# Search over strain along [110] under uniaxial stress for a target density in W7Mo (P-4m2)

Which strain along [110] under uniaxial stress gives W7Mo (P-4m2) a density of 17.62 g/cm³, within 0.02 g/cm³? Runs with PET-OMat-S in UPET are used to find it. Runs are available only at -3, -1.5, 0, +1.5 and +3 %.

The search starts at +1.5 %. The result is 17.43 g/cm³. So far the result is too low. Because stretching a crystal usually lowers its density, the search moved to −1.5 %. That run gave 17.62 g/cm³. This is within the tolerance of the target, so the search stops.